The target is a minimum direct gap of 7.939 eV for CsF (rock salt), within 0.010 eV, and the setting to be found is the pressure. All runs use TASK in GPAW. Structural relaxation was done in advance with PBEsol, and these calculations start from the relaxed structures. Runs are possible at 0, 1, 2 and 3 GPa and at no other setting.

At 0 GPa, the first calculation gives 7.997 eV. The starting setting sat at the edge of what is available, and the value it produced is too high. That leaves only settings on one side. Running 1 GPa next gives 7.936 eV. This is within the tolerance, so the search ends here after two runs. An interpolation between the runs gives about 0.95 GPa as the setting for exactly 7.939 eV.